**Searching crystals of space group R3m that contain sulfur for a target mean nearest-neighbour distance**

We want a crystal among 16 crystals of space group R3m that contain sulfur whose mean nearest-neighbour distance is 2.8583 Å to within 0.0200 Å. Each candidate is calculated separately with rev-vdW-DF2 in VASP 6.6.1.

Known values of mean atomic mass for all candidates:

```
candidate,mean atomic mass (u)
SnPb4SeS4,115.5
Ga2TeS,74.8
Ga2Ge3S6,50.0
MoSeS,69.0
MnBi2Te2S2,113.2
GeBi2Te2S2,115.7
ZnPbS2,84.2
GeAs2Te2S2,77.4
SrGeS3,51.3
VS2,38.4
GaGeBiS4,68.5
Cd4SnTe4S,111.1
SrSiS3,42.4
BiSbSeS2,94.8
SnPbCS,92.5
GaInSeS,73.9
```

Among crystals of space group R3m that contain sulfur, a higher mean atomic mass has mostly gone with a larger mean nearest-neighbour distance in earlier results, and the search uses this. The first candidate is SrSiS3, with a mean nearest-neighbour distance of 2.5880 Å. The last result is below the target, so GeAs2Te2S2 follows, whose mean atomic mass of 77.4 u is higher. It yields 2.6986 Å. The value is too low. Moving to a higher mean atomic mass, we take SnPbCS, whose mean atomic mass is 92.5 u, and obtain 2.4131 Å. The result for SnPbCS moved away from the target, against the rule of thumb, so the mean atomic mass is not all that counts. The search continues. Since the value falls short of the target, we pick GeBi2Te2S2, with a higher mean atomic mass of 115.7 u. Its result is 2.8563 Å. The result meets the target, so this crystal ends the search.